Which of these 8 crystals of space group P-3m1 has an isotopically pure lattice thermal conductivity at 300 K of 14.4 W/(m K), to within 0.3 W/(m K)? We work through them one at a time with PBEsol in VASP 6.6.1.

Before starting, it helps to have the transverse speed of sound of each candidate at hand. These values come from earlier calculations:

```
candidate  transverse speed of sound (km/s)
AlIn2N3                                3.97
Lu2InN3                                3.19
BaMg2Sb2                               2.39
Ca2MgTe3                               2.37
Li2ZrN2                                5.20
KIrS2                                  2.60
Ca2MgSe3                               2.96
Ca2MgS3                                3.97
```

Earlier results tell us that for crystals of space group P-3m1, the isotopically pure lattice thermal conductivity at 300 K is mostly higher when the transverse speed of sound is higher. That guides the choice here. We begin with BaMg2Sb2 and obtain 6.3 W/(m K). Since we fell short, we look for a higher transverse speed of sound. AlIn2N3, at 3.97 km/s, gives 7.5 W/(m K). To bring the value up we choose a higher transverse speed of sound: Li2ZrN2 has 5.20 km/s and gives 14.4 W/(m K). That is close enough to 14.4 W/(m K), and this crystal is the one we were after.